### Tuning the ionisation energy of PbBi2Te4 (single layer) by share of Bi replaced by Sb

At which share of Bi replaced by Sb does the ionisation energy of PbBi2Te4 (single layer) reach 5.64 eV, within 0.02 eV? Calculations with r2SCAN in the unnamed plane-wave code answer this. The settings open to calculation are 0, 16.7, 66.7, 83.3 and 100 %, and no others.

The first run, at 100 %, gives 5.26 eV. The result of the first run, made at an end of the range, is too low. Only settings on one side are left, and 66.7 % comes next, giving 5.36 eV. Not far enough yet. A run further on, at 0 %, yields 5.64 eV. This meets the target within the tolerance. The search ends after three runs.

For reference, the complete sequence of runs is tabulated below.

| share replaced (%) | ionisation energy (eV) |
|---|---|
| 100 | 5.26 |
| 66.7 | 5.36 |
| 0 | 5.64 |